## A target mean nearest-neighbour distance for Ta3Cr3W2N4 (P4mm): search over the pressure

The task is set for Ta3Cr3W2N4 (P4mm). At which pressure does its mean nearest-neighbour distance come to 2.105 Å, within 0.001 Å? Calculations with PBE in VASP 6.6.1 are used to answer this. No settings other than 0, 2, 4 and 6 GPa can be used for the runs.

The starting point is 0 GPa. There, 2.113 Å is found. 4 GPa is chosen next. The reason is that the current value is too high and pressure usually brings the atoms closer together. The run at 4 GPa gives 2.105 Å. The target of 2.105 Å is therefore reached within the tolerance. The search stops here.